# Finding the biaxial strain in the (0001) plane that gives La2MgIn9 (P-3m1) a chosen density of states near the Fermi level

For La2MgIn9 (P-3m1), the biaxial strain in the (0001) plane is varied until the density of states near the Fermi level reaches 0.456 states/eV per atom within 0.006 states/eV per atom, with each run calculated by PBE in SIESTA. All structures used here had first been relaxed with r2SCAN. The choice is limited to -3, -1.5, 0, +1.5 and +3 %, because runs were possible only at these settings.

The search begins at +1.5 %, and the result there is 0.517 states/eV per atom. The value is too high. Since a single run does not show the direction, a second run follows at +3 %, giving 0.559 states/eV per atom. From a straight line through the last two runs, the target should be reached near -0.7 %. The run at 0 %, the nearest available setting, gives 0.483 states/eV per atom. A linear estimate based on the last two runs points to about -1.1 %. We therefore run at -1.5 %, the closest available setting, and obtain 0.457 states/eV per atom. The difference from the target is within the tolerance, and the search was complete after four runs.